Finding the biaxial strain in the (001) plane that gives PbS (rock salt) the right band gap

This search looks for the biaxial strain in the (001) plane that brings the band gap of PbS (rock salt) to 0.781 eV, to within 0.010 eV, using HSE06@PBE in GPAW. The structures themselves were not optimized in this step but had already been relaxed with r2SCAN. Runs are available at -1.5, 0, +1.5 and +3 % and at no other settings.

To begin with, a run at -1.5 % gives 0.663 eV. The search began at the edge of the range, where the result turned out too low. That narrowed the options to settings on one side only, and the following run, with +1.5 %, gives 0.883 eV. A linear estimate from the last two runs points to roughly +0.1 %, so the next run uses the nearest available setting, 0 %, and yields 0.787 eV. This result is close enough to the target of 0.781 eV, and the search stops.